For Co3Ni2Pd2 (R3m), the biaxial strain in the (0001) plane is adjusted until the density of states near the Fermi level comes to 1.33 states/eV per atom, within 0.01 states/eV per atom. The density of states near the Fermi level is calculated with PBE in the unnamed code. Runs are available only at -1.6, -0.8, 0, +0.8 and +1.6 %.

At 0 %, the first run gives 1.31 states/eV per atom. This lies below the target. A single run cannot show the trend, so the next run is at -0.8 %. The result is 1.29 states/eV per atom. From a straight line through the last two runs, the target lies at about +0.80 %. At +0.8 %, the nearest setting, the result is 1.33 states/eV per atom. No further runs are needed. The tolerance is met.